For TaWMo2S8 (Pmm2), the density depends on strain along [001] under uniaxial stress. The aim is a value of 6.65 g/cm³, within 0.01 g/cm³. The calculations are done with GFN1-xTB in tblite. The settings at which a calculation may be performed are restricted to -1.6, -0.8, 0, +0.8 and +1.6 %.

The first result is 6.50 g/cm³. It comes from the run at +1.6 %. So far the result was too low. It is known that stretching a crystal usually lowers its density. That pointed to +0.8 % as the next setting. The run gave 6.53 g/cm³. A linear estimate from the last two runs points to about -2.40 %. The run at -1.6 % is the nearest possible. Its value is 6.64 g/cm³. This result is within the tolerance. In total the search used three runs.

The next table gathers the runs. Each row is one run, in the order it was made.

```json
[
  {"strain (%)": 1.6, "density (g/cm³)": 6.50},
  {"strain (%)": 0.8, "density (g/cm³)": 6.53},
  {"strain (%)": -1.6, "density (g/cm³)": 6.64}
]
```